### Tuning the density of states near the Fermi level of VWSi4 (Cmmm) through the thickness of a film with (010) faces

Using optB88-vdW in CP2K, we look for the thickness of a film with (010) faces that brings the density of states near the Fermi level of VWSi4 (Cmmm) to 0.57 states/eV per atom, within 0.02 states/eV per atom. The starting point is a set of structures relaxed with r2SCAN, a different method from the one behind these results. Keep in mind, though, that runs are possible at 3.9, 7.8, 11.7 and 15.6 Å and nowhere in between.

First we try 15.6 Å. That gives 0.52 states/eV per atom. An extreme setting was tried first, and its value is too low. The search therefore moves to the remaining side, starting with 7.8 Å, which yields 0.62 states/eV per atom. With the target bracketed by 7.8 Å and 15.6 Å, 11.7 Å is the natural next setting. It gives 0.58 states/eV per atom. At 11.7 Å the result is 0.58 states/eV per atom, close enough to 0.57 states/eV per atom, and the search ends after three runs.